Among 8 crystals that contain lithium, the search looks for one whose formation energy comes to -0.53 eV/atom, give or take 0.06 eV/atom, calculating candidates one by one with MACE-MPA-0 in MACE 0.3.16.

Each candidate's mean nearest-neighbour distance has been calculated before, and those values are collected below.

```json
[
  {"candidate": "LiZnFe2As2", "structure": "Pmma", "mean nearest-neighbour distance (Å)": 2.439},
  {"candidate": "LiTaRu2", "structure": "Heusler", "mean nearest-neighbour distance (Å)": 2.653},
  {"candidate": "CsLi6BiO6", "structure": "R-3m", "mean nearest-neighbour distance (Å)": 2.114},
  {"candidate": "Li2CuGe", "structure": "F-43m", "mean nearest-neighbour distance (Å)": 2.591},
  {"candidate": "Li4CdP2", "structure": "R-3m", "mean nearest-neighbour distance (Å)": 2.481},
  {"candidate": "KLiSn4I10", "structure": "I422", "mean nearest-neighbour distance (Å)": 3.102},
  {"candidate": "BaLi5", "structure": "P6/mmm", "mean nearest-neighbour distance (Å)": 3.150},
  {"candidate": "LiPO3", "structure": "R-3c", "mean nearest-neighbour distance (Å)": 1.635}
]
```

Among crystals that contain lithium, the mean nearest-neighbour distance and the formation energy tend to rise together in earlier results, so a larger mean nearest-neighbour distance points to a higher formation energy. This helps decide where to look. The first candidate is LiPO3, and its formation energy comes out at -2.17 eV/atom. That is too low, so the next candidate should have a larger mean nearest-neighbour distance: LiTaRu2, with 2.653 Å. It gives -0.19 eV/atom. A straight line through the last two results puts the target at a mean nearest-neighbour distance of about 2.478 Å. Of the crystals left, Li4CdP2 comes closest with 2.481 Å, and it gives -0.54 eV/atom. This result is close enough to the target of -0.53 eV/atom, which makes this crystal the one sought.